Calculations with LDA in VASP 6.6.1 were performed for one candidate at a time, to identify which of 9 crystals that contain gallium has a band gap of 2.0 eV within 0.1 eV.

The table below lists the formation energy of each candidate as known from earlier calculations.

\begin{tabular}{lr}
\hline
candidate & formation energy (eV/atom) \\
\hline
ScAlGa2In2N6 (P1) & -0.9227 \\
ZnAlGaS4 (I-4) & -0.9747 \\
YScGa10Pt2 (Pmmm) & -0.5859 \\
Ga6SbN5 (Cm) & -0.4429 \\
AlGaIn2SbAs3 (Pmm2) & -0.2275 \\
GaPO4 (P3\_121) & -2.4566 \\
GaInPt4 (P-6m2) & -0.3945 \\
LiGa2Pt (Heusler) & -0.6652 \\
AlGa4InN6 (Cm) & -0.8263 \\
\hline
\end{tabular}

Within crystals that contain gallium, earlier results link a higher formation energy to a smaller band gap in most cases. The candidates were chosen on this basis. The first candidate is YScGa10Pt2, with a band gap of 0.0 eV. Too low. Moving to a lower formation energy, the next candidate is ZnAlGaS4 (-0.9747 eV/atom), which yields 2.9 eV. Linear estimate: a formation energy of about -0.8540 eV/atom. Nearest remaining candidate: AlGa4InN6, with -0.8263 eV/atom. Result: 1.7 eV. A straight line through the last two points reaches the target at a formation energy of about -0.8634 eV/atom. Among the candidates not yet calculated, ScAlGa2In2N6 (-0.9227 eV/atom) is closest and yields 2.0 eV. With this result within the tolerance, the search is complete. It required four runs.